# Finding the pressure at which WAsI (P-6m2) reaches a target density

In this protocol the pressure is varied until the density of WAsI (P-6m2), calculated with PBE+D3(BJ) in VASP 6.6.1, matches 10.475 g/cm³ within 0.020 g/cm³. The setup permits computations at 0, 1, 2 and 3 GPa, and no further settings are included in the series.

A first calculation at 3 GPa gives a value of 10.693 g/cm³.
As the current result is too high and pressure raises the density, the search continues on the side this indicates, with 1 GPa. That run gives 10.463 g/cm³.
The target of 10.475 g/cm³ is thus met within the tolerance, which concludes the search.
From interpolation between the runs, a value of exactly 10.475 g/cm³ corresponds to a setting of about 1.10 GPa.